Which of 8 crystals of three elements has a density of 3.39 g/cm³, within 0.30 g/cm³? Candidates are calculated one at a time with PBE in VASP 6.6.1. Candidates and their known mean atomic mass:

```
candidate  structure  mean atomic mass (u)
HfTaO4         P-4m2                    71
WGeO4         P4/mmm                    53
ZnAu2Sb2      I4/mmm                   141
ZnGeO2          Cmmm                    43
LuY3N4         Pm-3m                    62
Ga2FeF9        P-3m1                    31
La3AlO6         P3m1                    54
Ca4AlBi         P4mm                    66
```

Previous data on crystals of three elements link a higher mean atomic mass to a higher density in most cases, and that steers which candidate comes next.

First candidate: ZnAu2Sb2, with a density of 9.95 g/cm³. With the value too high, Ca4AlBi comes next for its lower mean atomic mass of 66 u, and it gives 3.29 g/cm³. Close enough to 3.39 g/cm³. This crystal is the one, found after two runs.